For Co3Ni3Pt (R3m), the strain along [0001] under uniaxial stress that gives a volume per atom of 11.368 Å³ within 0.010 Å³ is determined with PBEsol, using VASP 6.6.1. No settings other than -2, -1, 0, +1 and +2 % can be used for runs.

At 0 %, a value of 11.300 Å³ is obtained in the first run. Because stretching a crystal usually gives it more volume, and the value so far is too low, the search was moved to +1 %. A value of 11.366 Å³ was found. This is within the tolerance, and the search ends after two runs.